Among 12 crystals of space group R-3m, one with a Young's modulus of 137.94 GPa, within 5.00 GPa, is sought. Candidates are calculated one at a time with SevenNet-0 in SevenNet. Each candidate's mean nearest-neighbour distance is known from earlier calculations and appears in the following table.

```
candidate,mean nearest-neighbour distance (Å)
YbPbTe2,3.211
Pb2SeS,3.039
RbKSn2O3,2.363
Ca3Ta4SnO14,2.074
Ti3CrCu2S8,2.313
Au4Ru,2.802
ZnCd4O5,2.330
Cs2Sc2SO3,2.472
Pb2TeSe,3.168
Sn2TeSe,3.079
AlAuO2,1.990
Al4CoNiRu2,2.523
```

Within crystals of space group R-3m, mean nearest-neighbour distance and Young's modulus mostly move in opposite directions in earlier results, with a larger mean nearest-neighbour distance giving a lower Young's modulus. This guides which candidate comes next.

First up is Pb2TeSe, with a result of 53.13 GPa. Too low, so the search moves to a smaller mean nearest-neighbour distance. Al4CoNiRu2, at 2.523 Å, gives 137.01 GPa. Its result matches the target of 137.94 GPa within the tolerance, and the search stops after two runs.